We want to find the biaxial strain in the (0001) plane at which TiWN (P31m) has an in-plane stress of -11.84 GPa, give or take 1.00 GPa. The runs use PBE in GPAW 26.7.0. The set of settings that can be run is fixed to -2.4, -1.2, +1.2 and +2.4 %.

The first run, at -1.2 %, gives -5.83 GPa. The result so far is too high. Since more stretching needs more tensile stress, the next run moves to -2.4 %, which gives -12.02 GPa. This meets the target within the tolerance. The search took two runs in total.